The question here is at which biaxial strain in the (0001) plane the volume per atom of C (R-3m) reaches 7.9 Å³, to within 0.1 Å³. We answer it with LDA calculations in GPAW. The calculations can only be run at the following settings: -3.6, -2.4, -1.2 and 0 %.

A first run at −2.4 % returns 8.2 Å³. The result so far is too high. Since stretching a crystal usually gives it more volume, the next setting should lie on the side that corrects this, so we ran −3.6 %, which gave 7.9 Å³. That is close enough to the target of 7.9 Å³, and no further runs were needed. In total the search took two runs.